The aim here is to find the thickness of a film with (11-20) faces that gives ZnO (wurtzite) a band gap of 1.573 eV, within 0.020 eV. I ran the calculations with PBE in SIESTA. The settings are limited to 4.9, 6.6, 8.2 and 9.9 Å, so any run has to use one of them.

I started at 4.9 Å, which gave 1.890 eV. The first run, made at the limit of the available settings, produced a value that was too high. All remaining candidates therefore lay on one side of it, and of these I took 6.6 Å, which gave 1.717 eV. The direction was right, but the step was too short, so the next run was at 8.2 Å. It gave 1.581 eV. Since this lies within the tolerance, no further runs were needed. The search took three runs in total.